Finding the biaxial strain in the (001) plane that gives Si2N2O (Cmc2_1) a chosen minimum optical phonon frequency

Using VASP with PBEsol, we search for the biaxial strain in the (001) plane at which Si2N2O (Cmc2_1) reaches a minimum optical phonon frequency of 184.2 cm⁻¹, within 1.0 cm⁻¹. Calculations are available only at the following settings: -3, -2, -1 and 0 %.

The search begins at -2 %, where the result is 195.3 cm⁻¹. This lies above the target. To learn which way the value moves, we add a run at -1 %, and it gives 183.6 cm⁻¹. At -1 % we obtain 183.6 cm⁻¹, which meets the target. In total the search needed two runs. For exactly 184.2 cm⁻¹, interpolation between the runs gives about -1.05 %.